### Crystals of space group P4/nmm: search by elastic constant C33

The task is to find, among 11 crystals of space group P4/nmm, one with an elastic constant C33 within 3.0 GPa of 30.1 GPa. Each candidate requires a separate PET-OMat-S+D3(BJ) calculation in UPET 0.3.1.

Known volume per atom of the candidates (earlier calculations):

```
candidate,volume per atom (Å³)
KCdP,24.94
Bi2Se2O,23.82
LaClO,19.23
CsMgSb,35.23
CsCdP,28.96
RbCdP,26.76
TiBrCl,21.74
RbMgSb,32.86
Bi2Te2O,27.77
Bi2S2O,21.62
CaLiSb,23.70
```

Earlier results for crystals of space group P4/nmm show that those with a larger volume per atom mostly have a lower elastic constant C33. This guides the choice of the next candidate. Calculation begins with KCdP, which gives 55.5 GPa. Since the value lies above the target, CsCdP is chosen for its larger volume per atom of 28.96 Å³. It yields 29.8 GPa. With this result the crystal matches the target of 30.1 GPa within the tolerance, and the search stops.